### Ti (P6/mmm): finding the right thickness of a film with (0001) faces for a target density of states near the Fermi level

We want the density of states near the Fermi level of Ti (P6/mmm) at 1.331 states/eV per atom, within 0.020 states/eV per atom, and need the thickness of a film with (0001) faces that gets us there. Method: PBEsol, program: Quantum ESPRESSO. The crystal structures were relaxed beforehand with PBE. The available settings are limited to 4.7, 7.5, 10.4 and 13.2 Å, and the answer must be sought among these.

At 7.5 Å the first run comes out at 1.615 states/eV per atom.

That is too high, and one run doesn't show which way to go, so we tried 13.2 Å next. It gives 1.341 states/eV per atom.

This falls within the tolerance of the target, and the search ends after two runs.